At what strain along [100] under uniaxial stress does the mean nearest-neighbour distance of TaNbW2 (P2/m) reach 2.70 Å, within 0.01 Å? Calculations with PBEsol in GPAW 26.7.0 answer this. No setting other than -3, -2, -1 and 0 % is open for a run.

The first run, at −2 %, gives 2.72 Å. A value that is too high calls for a change of setting. It is known that stretching a crystal usually moves its atoms apart. This points to −3 %. With −3 %, the value is 2.70 Å. This lies close enough to the target of 2.70 Å. The search stops after two runs.